# Crystals of space group P2_1/c with a specified mean nearest-neighbour distance

Target: mean nearest-neighbour distance = 2.654 Å ± 0.030 Å. Candidates: 9 crystals of space group P2_1/c. Method: vdW-DF3-opt2 in Quantum ESPRESSO 7.5, one candidate per run.

The mean atomic mass of each candidate is already known and is listed below.

```json
[
  {"candidate": "C5F4", "mean atomic mass (u)": 15.1},
  {"candidate": "C5Cl4", "mean atomic mass (u)": 22.4},
  {"candidate": "MgH6C2", "mean atomic mass (u)": 6.0},
  {"candidate": "CdH6C2", "mean atomic mass (u)": 15.8},
  {"candidate": "HfO2", "mean atomic mass (u)": 70.2},
  {"candidate": "HgH6C2", "mean atomic mass (u)": 25.6},
  {"candidate": "C5Br4", "mean atomic mass (u)": 42.2},
  {"candidate": "HfSe2", "mean atomic mass (u)": 112.1},
  {"candidate": "H4C5", "mean atomic mass (u)": 7.1}
]
```

Rule from earlier results, limited to crystals of space group P2_1/c: a higher mean atomic mass mostly goes with a larger mean nearest-neighbour distance. This rule guides the choice. The first candidate is C5Br4, with a mean nearest-neighbour distance of 1.620 Å. The value is below the target, which calls for a higher mean atomic mass. HfSe2, at 112.1 u, gives 2.670 Å. The tolerance is met, and this crystal is the one looked for. The search took two runs.